Selection of a crystal with a given isotopically pure lattice thermal conductivity at 300 K from a set of crystals that contain arsenic

The task is to identify which of 12 crystals that contain arsenic has an isotopically pure lattice thermal conductivity at 300 K of 40.13 W/(m K) within 1.00 W/(m K). Candidates are calculated one after another with PBEsol, using VASP 6.6.1.

For each candidate, the Debye temperature has been obtained in earlier calculations. These values are collected in the table below.

```
candidate            elastic Debye temperature (K)
AlInAs2 (R3m)                                  293
Ga2AsP (P-4m2)                                 378
GaInAs2 (P-4m2)                                272
In5Sb3As2 (Imm2)                               209
MgSiAs2 (I-42d)                                320
GaAl3As4 (R3m)                                 366
Al3InSb2As2 (P-4m2)                            287
Al5As4P (Imm2)                                 403
Al2AsP (P3m1)                                  435
NaLi2As (Heusler)                              399
Ga2InAsP2 (P3m1)                               343
AlGaBAs3 (P3m1)                                401
```

Among crystals that contain arsenic, earlier results indicate that the isotopically pure lattice thermal conductivity at 300 K is mostly higher where the Debye temperature is higher. This trend was used in selecting candidates. Starting with GaAl3As4, a value of 36.96 W/(m K) is obtained. This result is too low, so a crystal with a higher Debye temperature is taken next: Ga2AsP, with a Debye temperature of 378 K. It gives 38.88 W/(m K). Since the value is too low, the search moves to a higher Debye temperature. For NaLi2As, with 399 K, 4.72 W/(m K) is obtained. For NaLi2As, the deviation from the target increased rather than decreased, indicating that the Debye temperature does not fully account for the result. The search proceeds nonetheless. As the value falls short of the target, a candidate with a higher Debye temperature is chosen, namely Al2AsP (435 K), which yields 45.12 W/(m K). As the value exceeds the target, a candidate with a lower Debye temperature is chosen, namely Al5As4P (403 K), which yields 39.67 W/(m K). This crystal is thus the one sought, and no further candidates were calculated. In total, five runs were made.